# A search for a wanted bulk modulus among crystals of space group I4/mmm

We search 9 crystals of space group I4/mmm for one with a bulk modulus of 175.08 GPa. A deviation of up to 7.00 GPa is accepted. Each candidate is calculated in turn with PET-OMat-S+D3(BJ) in UPET. Earlier calculations give the formation energy of each candidate. The table lists them.

| candidate | formation energy (eV/atom) |
|---|---|
| Cs2Ca2BrCl5 | -2.53 |
| Y2Sc3N5 | -1.98 |
| Cs2Ca2Br5Cl | -2.32 |
| Cs5Sr2Bi3 | -0.52 |
| K5Sr2As3 | -0.60 |
| Y2ScAlN4 | -1.57 |
| Sc4InN5 | -1.66 |
| Cs5Sr2Sb3 | -0.59 |
| Sc3In2N5 | -1.18 |

We use a rule from earlier results for crystals of space group I4/mmm. In these crystals, the bulk modulus mostly falls as the formation energy rises. So a higher formation energy points to a lower bulk modulus.

1. The search begins with K5Sr2As3, which gives 19.59 GPa.
2. This result is too low. A crystal with a lower formation energy is tried next. That is Sc4InN5, with a formation energy of -1.66 eV/atom. It gives 195.93 GPa.
3. A straight line through the last two results puts the target at a formation energy of about -1.53 eV/atom. Among the remaining candidates, Y2ScAlN4 comes nearest, at -1.57 eV/atom. It gives 175.32 GPa.

This value is close enough to 175.08 GPa. The search is complete after three runs.